This section determines, by PBE calculations in VASP 6.6.1, the pressure for which the maximum zone-centre phonon frequency without LO shift of CuPt3 (Pmmm) is 195.9 cm⁻¹, within 1.0 cm⁻¹. Calculations can be carried out only at the following settings: 0, 2.5, 5, 7.5 and 10 GPa.

The search begins at 10 GPa, where the result is 213.1 cm⁻¹. At the limit of the range the value obtained was higher than required. The search therefore moves inward to 5 GPa, for which the calculation gives 202.3 cm⁻¹.

A straight line through the last two runs reaches the target at about 2.0 GPa. The nearest available setting, 2.5 GPa, gives 196.6 cm⁻¹. With 196.6 cm⁻¹ at 2.5 GPa, the target is met after three runs.

The table below lists each run in the sequence in which it was performed.

```json
[
  {"pressure (GPa)": 10, "max. phonon at Γ, no LO shift (cm⁻¹)": 213.1},
  {"pressure (GPa)": 5, "max. phonon at Γ, no LO shift (cm⁻¹)": 202.3},
  {"pressure (GPa)": 2.5, "max. phonon at Γ, no LO shift (cm⁻¹)": 196.6}
]
```